Determination of the biaxial strain in the (0001) plane yielding a specified strain normal to the plane for Zn6SeS5 (P3m1)

A strain normal to the plane of −0.6 %, within 0.2 %, was sought for Zn6SeS5 (P3m1) by varying the biaxial strain in the (0001) plane. All runs were performed with Stillinger-Weber in LAMMPS. Results can be obtained at -1.5, -0.75, +0.75 and +1.5 %, and at no other settings.

A first run was made at +1.5 % and gave −1.5 %. The result up to this point was too low. This, together with the fact that a crystal that is stretched in a plane usually gets thinner across it, led to +0.75 % being calculated next, and −0.7 % was obtained. The target of −0.6 % was thus met within the tolerance, and no further runs were made.